We look among 8 crystals of two elements for one with a Young's modulus of 85 GPa, within 8 GPa. The Young's modulus is calculated for one candidate at a time, with PBEsol in GPAW 26.7.0.

Earlier calculations provide the following values of mean nearest-neighbour distance.

```
candidate    structure  mean nearest-neighbour distance (Å)
GeO2              C2/m                                 1.90
NiW3        Cu3Au type                                 2.73
HgPt            P4/mmm                                 2.86
CaTl3       Cu3Au type                                 3.36
NaIn3       Cu3Au type                                 3.26
YIn3        Cu3Au type                                 3.22
NbC        zinc blende                                 2.08
SrCd         CsCl type                                 3.45
```

For crystals of two elements, mean nearest-neighbour distance and Young's modulus mostly move in opposite directions in earlier results. A larger mean nearest-neighbour distance therefore suggests a lower Young's modulus. A first calculation, for HgPt, gives 115 GPa. Since the value is too high, we try YIn3. Its mean nearest-neighbour distance of 3.22 Å is larger. The result is 81 GPa. This is the crystal sought. In total, two runs were made.